# A search among crystals of three elements for a given bulk modulus: progress report

This search covers 14 crystals of three elements. The aim is a bulk modulus of 33.7 GPa, with a tolerance of 4.0 GPa, and the bulk modulus is computed with PET-OMat-S+D3(BJ) in UPET 0.3.1 for one candidate at a time.

We start from the volume per atom of each candidate, which earlier calculations provide:

```
candidate,volume per atom (Å³)
Mo2TeSe3 (P-3m1),20.858
ZrHf3Se8 (P-3m1),24.294
Hf3SeS5 (P3m1),21.965
TiPtGe (half-Heusler),17.351
SnPbI4 (P2/m),41.084
Al4SbAs3 (P-43m),24.302
LuNiBi (half-Heusler),20.982
ZnHgS2 (P3m1),22.502
Sr3AsCl3 (Pm-3m),31.637
Hf3Si3As8 (C2),21.676
Al6GaAs7 (I-4m2),22.802
Ca3Se2S (P-6m2),24.550
WMoO4 (P-6m2),11.560
B2SbAs (P3m1),15.768
```

Within crystals of three elements, earlier results link a larger volume per atom to a lower bulk modulus in most cases. This relation shapes the choice of candidates.

A first run for Al6GaAs7 yields 72.2 GPa. The target lies lower, so we went to a crystal with a larger volume per atom: Sr3AsCl3, at 31.637 Å³, which gives 35.1 GPa. The target is reached by Sr3AsCl3, at 35.1 GPa. In total the search took two runs.